## Which pressure gives Al3B5N8 (Pmm2) the wanted minimum direct gap

At which pressure does the minimum direct gap of Al3B5N8 (Pmm2) reach 2.862 eV, within 0.008 eV? We answer this with LDA calculations in VASP. Structure relaxation was done earlier, with rev-vdW-DF2. Runs are restricted to 0, 1.5, 3, 4.5 and 6 GPa, and no other settings can be requested.

At 1.5 GPa, the calculation gives 2.709 eV. That is too low, and one run does not show which way to go, so a second run is made at 4.5 GPa. It gives 2.862 eV. This is within the tolerance, so the search ends.